**Screening films with (11-20) faces that contain tungsten for a chosen density of states near the Fermi level**

In this exercise, the density of states near the Fermi level of 13 films with (11-20) faces that contain tungsten is calculated candidate by candidate with PBE in VASP, until one is found at 0.94 states/eV per atom within 0.02 states/eV per atom. We begin from the values of mean nearest-neighbour distance found in earlier calculations, which are given for each candidate in the table.

| candidate | crystal structure | film | mean nearest-neighbour distance (Å) |
|---|---|---|---|
| WSiC2(11-20) | R3m | 4.7 Å | 1.876 |
| AgW2(11-20) | CdI2 type | 6.9 Å | 2.651 |
| HfWN2(11-20) | P-6m2 | 8.9 Å | 2.114 |
| TaWN2(11-20) | P-6m2 | 8.7 Å | 2.130 |
| AlWCN(11-20) | P3m1 | 7.8 Å | 1.928 |
| WSiN2(11-20) | P3m1 | 7.2 Å | 1.838 |
| TaWCO(11-20) | P3m1 | 7.6 Å | 2.007 |
| TiWN(11-20) | P3m1 | 6.0 Å | 2.016 |
| TiWC(11-20) | P3m1 | 4.5 Å | 2.048 |
| Ti2Cu3W(11-20) | – | 8 Å, W at the surface | 2.473 |
| WMoN2(11-20) | P3m1 | 8.8 Å | 1.995 |
| ZrWC(11-20) | P3m1 | 6.3 Å | 2.105 |
| AlRuW(11-20) | P3m1 | 7.1 Å | 2.564 |

The choice is guided by a tendency seen in earlier results for films with (11-20) faces that contain tungsten: a larger mean nearest-neighbour distance mostly goes with a higher density of states near the Fermi level.

The first candidate is TaWN2(11-20). Its density of states near the Fermi level comes out as 0.35 states/eV per atom.

Since the value is too low, the next candidate should have a larger mean nearest-neighbour distance. We choose AgW2(11-20) (2.651 Å), which gives 0.95 states/eV per atom.

This crystal is therefore the one sought, and the search ends here.